Target for this search: a mean nearest-neighbour distance of 3.0570 Å, within 0.0100 Å, among 12 crystals that contain oxygen. The candidates are calculated one by one with PBE in CP2K. The mean atomic mass is already known for every candidate and is listed below.

| candidate | mean atomic mass (u) |
|---|---|
| La2ScAlO6 (R-3) | 45 |
| Re2MoO9 (Cmmm) | 51 |
| LaYCu2O4 (C2/m) | 52 |
| ZnCdGe2O6 (R3) | 42 |
| ZrSiO4 (P2_1/m) | 31 |
| Ca2SnPbO6 (I4/m) | 50 |
| Ba4Sb2O (I4/mmm) | 116 |
| HfTiO4 (P4/nbm) | 48 |
| ZrTi3O8 (Pm) | 30 |
| NaSr3SbO6 (R-3c) | 46 |
| ScNb2AlO8 (Cm) | 32 |
| LaGaO3 (I4/mcm) | 51 |

Earlier results for crystals that contain oxygen show that those with a higher mean atomic mass mostly have a larger mean nearest-neighbour distance. This trend guides the choice of candidates here. The search began with Re2MoO9. Its mean nearest-neighbour distance came out as 1.8764 Å. The value lies below the target. The next calculation was for Ba4Sb2O, which has a higher mean atomic mass (116 u), and the result was 3.0627 Å. The result matches the target of 3.0570 Å, so this is the crystal that was looked for. The search took two runs.